# Using the strain along [001] under uniaxial stress to reach a target minimum direct gap for ZrO2 (Pca2_1)

Suppose we need the minimum direct gap of ZrO2 (Pca2_1) to be 3.937 eV, to within 0.006 eV. At which strain along [001] under uniaxial stress does that happen? Calculations with PBE in Quantum ESPRESSO 7.5 can tell us. You cannot pick any value you like here. Runs are possible at 0, +0.75, +1.5 and +2.25 %, and at no other settings.

The first calculation, at +0.75 %, gives 3.949 eV. Too high so far. One run is not enough to tell the direction, so the next calculation is at +2.25 %, giving 3.868 eV. Between +0.75 % and +2.25 % the result crosses the target. A run at +1.5 %, inside that range, gives 3.918 eV. No setting gives a result within the tolerance. The two neighbours +0.75 % and +1.5 % have results on either side of the target of 3.937 eV, and +0.75 % is the closer of them with 3.949 eV. A straight line between the two results would meet the target at about +1.04 %.